For W3MoO12 (P4mm), the share of W replaced by Re is varied until the density equals 6.13 g/cm³ within 0.02 g/cm³. All runs use MACE-MPA-0 in MACE 0.3.16. Runs can be performed at the following settings only: 0, 33.3, 66.7 and 100 %.

First, 66.7 % is tried, giving 6.25 g/cm³. Too high. Since one run does not show which way to go, 100 % is tried next and gives 6.37 g/cm³. A straight line through the last two runs reaches the target at about 33 %. The nearest available setting, 33.3 %, gives 6.12 g/cm³. The target is reached within the tolerance, and the search is stopped.